Goal: a transverse strain of 0.15 % for Zr3Si3N8 (R3), within 0.03 %, by adjusting the strain along [0001] under uniaxial stress. Calculations: PBE, Quantum ESPRESSO. I have -1, -0.5, +0.5 and +1 % to choose from when setting up runs, and nothing in between.

At -1 % the result is 0.31 %. The result so far is too high. Since a crystal that is stretched in one direction usually shrinks across it, I moved to +0.5 %, which gives -0.15 %. By a straight line through the two latest results the target lies at about -0.48 %. At -0.5 %, the closest available, I get 0.15 %. That is within the tolerance, so the search ends here.